## A screen of crystals of two elements by maximum zone-centre phonon frequency without LO shift

Among 14 crystals of two elements, we seek one whose maximum zone-centre phonon frequency without LO shift is 872 cm⁻¹ within 30 cm⁻¹, calculating candidates one by one with PET-OMAD-S in UPET 0.3.1. The mean atomic mass of each candidate is already known and listed below.

```json
[
  {"candidate": "PtW", "structure": "Pmma", "mean atomic mass (u)": 189},
  {"candidate": "ZnO", "structure": "P6_3mc", "mean atomic mass (u)": 41},
  {"candidate": "NiRh3", "structure": "P-6m2", "mean atomic mass (u)": 92},
  {"candidate": "Cu3Se2", "structure": "P4mm", "mean atomic mass (u)": 70},
  {"candidate": "LuBi", "structure": "rock salt", "mean atomic mass (u)": 192},
  {"candidate": "AlNi", "structure": "Pmmn", "mean atomic mass (u)": 43},
  {"candidate": "Be5Pt", "structure": "F-43m", "mean atomic mass (u)": 40},
  {"candidate": "WO3", "structure": "ReO3 type", "mean atomic mass (u)": 58},
  {"candidate": "Li3Pb", "structure": "Fm-3m", "mean atomic mass (u)": 57},
  {"candidate": "BeF2", "structure": "P3_121", "mean atomic mass (u)": 16},
  {"candidate": "SiGe5", "structure": "P-3m1", "mean atomic mass (u)": 65},
  {"candidate": "RuMo", "structure": "P4/mmm", "mean atomic mass (u)": 99},
  {"candidate": "InS", "structure": "I4/mcm", "mean atomic mass (u)": 73},
  {"candidate": "TiO2", "structure": "P4_2/mnm", "mean atomic mass (u)": 27}
]
```

Among crystals of two elements, a higher mean atomic mass mostly goes with a lower maximum zone-centre phonon frequency without LO shift, according to earlier results. The search uses this trend to pick the next candidate.

SiGe5 comes first and gives 383 cm⁻¹. A value that is too low calls for a lower mean atomic mass, so BeF2, whose mean atomic mass is 16 u, is calculated next, giving 858 cm⁻¹. This crystal meets the target of 872 cm⁻¹, so the search ends after two runs.